The aim is to determine the strain along [010] under uniaxial stress at which the volume per atom of Al7Ga (Cmmm) reaches 16.26 Å³ to within 0.01 Å³. The question is addressed through calculations with PBEsol in GPAW 26.7.0. Runs were possible at -3, -2, -1 and 0 % only, and the discussion below is confined to these settings.

A first run is made at 0 %, yielding 16.38 Å³. At -1 %, the calculation gives 16.32 Å³. This setting was selected because the preceding value was too high and because stretching a crystal usually gives it more volume. Drawing a straight line through the two most recent results, the target would be met at approximately -2.0 %. The calculation is therefore made at -2 %, the nearest available setting, and gives 16.26 Å³. This is sufficiently close to the target value of 16.26 Å³, and the search ends here.